We search 10 crystals of three elements for an electronic permittivity of 5.54 within 0.30, running PBEsol in Quantum ESPRESSO on one candidate after another.

Earlier calculations give the minimum direct gap of each candidate, as listed below.

| candidate | structure | minimum direct gap (eV) |
|---|---|---|
| HfTiO4 | I-4m2 | 2.5 |
| SnSiO4 | I-4 | 3.5 |
| Sr2ClF3 | R3m | 5.9 |
| Ca3WO6 | R-3 | 3.4 |
| Ba4Te3Se | Pm-3m | 1.5 |
| KAgBr2 | P-3m1 | 2.2 |
| TiPtGe | half-Heusler | 1.8 |
| HfTi3O8 | Cmmm | 2.1 |
| Al5AsP4 | I-4 | 1.8 |
| ScAgS2 | P3m1 | 1.9 |

Earlier results show a trend within crystals of three elements. A larger minimum direct gap mostly comes with a lower electronic permittivity, which points to the next candidate. We start with Sr2ClF3, which gives 2.44. The result falls short of the target. We move to a smaller minimum direct gap and take SnSiO4 (3.5 eV), which yields 2.64. The value undershoots, so we select HfTiO4, whose minimum direct gap of 2.5 eV is smaller. This gives 5.34. That value meets the target, which identifies this crystal and ends the search.